The task is to find, among 12 crystals that contain oxygen, a crystal whose mean nearest-neighbour distance is 2.1180 Å within 0.0200 Å. Calculations with PBE in VASP 6.6.1 treat one candidate after another.

The mean atomic mass of each candidate is already known and listed below.

```
candidate    structure  mean atomic mass (u)
KLaTi2O6          Amm2                 36.97
Rb2KCr2AgO8      P-3m1                 39.28
MnWO4             Cmmm                 50.46
SiGeSn2O8          I-4                 38.84
TaGaSn2O6       P4/mmm                 58.41
Ba3TiO5         I4/mcm                 59.98
Li3TaTe4O12         P1                 45.21
Hf3SiGe2O12         P2                 50.04
CaLaScO4          I4mm                 41.13
MnCuGe2O6           R3                 35.97
LaLuAl2O6         Imm2                 46.38
ScBi3O6          P-3m1                 76.79
```

Among crystals that contain oxygen, a higher mean atomic mass has mostly gone with a larger mean nearest-neighbour distance in earlier results, and the search uses this.

For Li3TaTe4O12, calculated first, the result is 1.9132 Å. Since the value falls short of the target, Ba3TiO5 follows, with a higher mean atomic mass of 59.98 u. It yields 2.2448 Å. Based on a straight line through the last two values, the target lies at a mean atomic mass of approximately 54.33 u. The closest candidate not yet calculated is MnWO4, at 50.46 u, and its result is 1.9615 Å. The last two results, joined by a straight line, reach the target at a mean atomic mass of about 55.72 u. Next comes TaGaSn2O6, the closest left at 58.41 u, which gives 2.1228 Å. That settles the search: this crystal is the one wanted.